Finding the biaxial strain in the (0001) plane that gives MgZn2O3 (P-3m1) a target static permittivity

We want the static permittivity of MgZn2O3 (P-3m1) to come to 21.14, give or take 0.40, and we look for the biaxial strain in the (0001) plane that does this. Each run is a PBEsol calculation in VASP 6.6.1. Our choice is restricted to 0, +1.5, +3 and +4.5 %, because these are the only settings at which a run can be done.

The starting run at 0 % comes out at 18.82. With the first run at one end of the range giving too low a value, the search can only continue toward the other end. The next step is +1.5 %, which yields 21.06. That is within the tolerance, and the search ends here.